Which biaxial strain in the (100) plane brings WSeS (Cm) to the set density

Goal: find the biaxial strain in the (100) plane at which the density of WSeS (Cm) reaches 8.661 g/cm³, within 0.020 g/cm³. Calculations with PET-MAD-S 1.6+D3(BJ) in UPET 0.3.1 answer this. We can run at -1.6, -0.8, 0, +0.8 and +1.6 %, nothing in between.

At 0 % the result is 8.425 g/cm³. Next run: -0.8 %, chosen because the value is too low and stretching a crystal usually lowers its density. It gives 8.546 g/cm³. A straight line through the last two runs reaches the target at about -1.56 %. The nearest available setting is -1.6 %, which gives 8.659 g/cm³. Target reached within the tolerance after three runs, so no further runs are needed.

Runs described so far, listed in the order made:

```
strain (%)  density (g/cm³)
0                     8.425
-0.8                  8.546
-1.6                  8.659
```